Target electron affinity within films that contain oxygen

Calculations with RPBE in SIESTA, one candidate at a time, look for an electron affinity of 2.768 eV within 0.100 eV among 9 films that contain oxygen. Structures were relaxed beforehand with PBEsol. The band gap of the candidates, from earlier calculations:

| candidate | crystal structure | film | band gap (eV) |
|---|---|---|---|
| LaLuY2O6(11-20) | P3m1 | 7.4 Å | 3.15 |
| AlIn2Cu3O6(100) | C2/m | 5.1 Å | 1.16 |
| ScPO4(110) | I4_1/amd | 9.3 Å | 4.19 |
| MgZn3O4(010) | Cm | 6.5 Å | 2.13 |
| SiO2(100) | P2_1 | 13.1 Å | 1.67 |
| Mg5ZnO6(100) | C2/m | 6.3 Å | 3.38 |
| HfO2(001) | rutile | 8.0 Å | 3.39 |
| NbVO5(010) | Cm | 5.6 Å | 1.79 |
| GeSnO4(001) | P2_1/c | 7.4 Å | 0.93 |

In earlier results for films that contain oxygen, band gaps and electron affinities mostly move in opposite directions: a larger band gap usually means a smaller electron affinity. This guides the choice.

Candidate 1 is LaLuY2O6(11-20), with an electron affinity of 0.693 eV. Since the target is undershot, the next candidate is SiO2(100), whose band gap is smaller at 1.67 eV, and it returns 4.678 eV. Linear estimate: band gap of about 2.38 eV. Closest remaining candidate MgZn3O4(010) (2.13 eV) gives 3.331 eV. The results and the search rule point to a band gap between 2.13 eV and 3.15 eV. No untried candidate falls inside that range, so the search stops here. The closest was MgZn3O4(010), at 3.331 eV.